The biaxial strain in the (001) plane is sought at which the minimum direct gap of H2O (I4_1/amd) comes to 5.523 eV, within 0.005 eV. The minimum direct gap is calculated with PBE+D3(BJ) in Quantum ESPRESSO 7.5. Only the settings -1, -0.5, 0, +0.5 and +1 % are available for calculation.

Starting at -1 %: 5.592 eV.

Since the first run already sat at an end of the range and came out too high, every remaining candidate lies on one side of it. Next: 0 %. Result: 5.546 eV.

A straight line through the last two runs reaches the target at about +0.50 %. The nearest available setting is +0.5 %, which gives 5.521 eV.

This is close enough to the target, and the search ends here after three runs.